Searching crystals of space group I4/mmm for a chosen minimum direct gap

Among 9 crystals of space group I4/mmm, we calculate the minimum direct gap of one candidate at a time with r2SCAN in the unnamed code, looking for one within 0.070 eV of 0.396 eV. The crystal structures were relaxed beforehand with PBE, a different method from the one used for these values.

Here is the known mean atomic mass for each candidate:

```
candidate    mean atomic mass (u)
Zr3GeO8                      39.5
SrLi2Nb2O7                   33.3
SnPb6Se7                    136.8
YIn2BN4                      48.2
Zr3TiO8                      37.5
Sc3Ga2N5                     34.4
SnPb4S5                     110.8
YGaIn2N4                     55.5
Na4MgTe2Cl2                  49.2
```

Past results for crystals of space group I4/mmm point the way, since a higher mean atomic mass in these crystals has mostly come with a smaller minimum direct gap.

Our first calculation, for SrLi2Nb2O7, gives 2.470 eV. The result is above the target, so we turn to a crystal with a higher mean atomic mass, namely SnPb4S5 (110.8 u), which gives 0.341 eV. With this result, the search is over: this is the crystal we wanted, found after two runs.